Among 10 crystals of space group R-3 that contain sulfur, I looked for one with a minimum direct gap of 1.413 eV to within 0.050 eV. The calculations were done with HSE06@PBE in GPAW 26.7.0, one candidate at a time. The relaxation of the structures was done separately, with PBEsol, before these calculations. The mean atomic mass of each candidate is already known and is listed below.

```
candidate,mean atomic mass (u)
Ba2Hf7S16,81.48
Al3GaS6,34.30
AgSbS2,73.44
TeSO6,31.96
MgGeS3,38.62
Li6InAuS4,40.14
AgAsS2,61.73
InAg6AuS4,90.60
Mg6WSO12,27.69
LiNbS3,39.21
```

What helps here is that, for crystals of space group R-3 that contain sulfur, earlier results show a higher mean atomic mass mostly going with a smaller minimum direct gap. I picked candidates on that basis.

The first candidate was AgAsS2, with a minimum direct gap of 2.265 eV.

The value is too high, so the next choice was Ba2Hf7S16, whose mean atomic mass is higher at 81.48 u. It came out at 2.889 eV.

Against the rule of thumb, Ba2Hf7S16 took the result further from the target. So the mean atomic mass is only part of the picture, and the search continues. Since the result is above the target, I moved to a higher mean atomic mass and took InAg6AuS4 (90.60 u), which gave 1.437 eV.

Since that is close enough to 1.413 eV, this crystal is the one the search was meant to find, and the search ends after three runs.